Suppose we need VAl3 (I4/mmm) with a density of 4.13 g/cm³, within 0.02 g/cm³. Which pressure achieves this? Calculations with PBEsol in the unnamed code will tell. Calculations are available only at the following settings: 0, 3, 6 and 12 GPa.

A first calculation at 3 GPa returns 3.89 g/cm³.

Physics tells us that pressure raises the density. With the current value too low, the search moves to 6 GPa, which gives 3.97 g/cm³.

From a linear estimate based on the last two results, the target lies near 12.0 GPa. At 12 GPa, the closest setting, the result is 4.12 g/cm³.

The search ends at 12 GPa with 4.12 g/cm³, after three runs.

Below, the runs just described are set out in the order they were performed.

| pressure (GPa) | density (g/cm³) |
|---|---|
| 3 | 3.89 |
| 6 | 3.97 |
| 12 | 4.12 |